This page records a search among 14 crystals of space group Cm that contain oxygen for a volume per atom of 13.370 Å³ (tolerance 0.200 Å³). Each candidate was calculated individually with MACE-MPA-0 as implemented in MACE. The table below lists the mean atomic mass of each candidate, which is already known.

```
candidate      mean atomic mass (u)
Y2TiSiO7                      33.25
LuIn3O6                       61.54
ZnCdGe2O4                     48.38
Li3AlGaInO6                   27.36
Zn3CdO4                       46.57
TaNbAl2O8                     37.98
NbIn2SbO8                     47.69
MgTi2ZnO6                     28.14
Mg2ZnCd3O6                    45.60
HfGa4Si2GeO14                 36.83
MgHg5O6                       93.60
Zn5FeO6                       39.89
Sc2HfGeO7                     41.18
ScGaIn2O6                     44.03
```

For crystals of space group Cm that contain oxygen, earlier results indicate that the volume per atom is mostly larger where the mean atomic mass is higher. The choice of candidates follows this tendency. The value obtained for Zn5FeO6, the starting candidate, is 12.563 Å³. The next candidate is Zn3CdO4, selected for its higher mean atomic mass of 46.57 u, since the previous value was too low. Its result is 13.459 Å³. Since the value is within the tolerance, this crystal is identified as the one sought, and no further candidates need to be examined.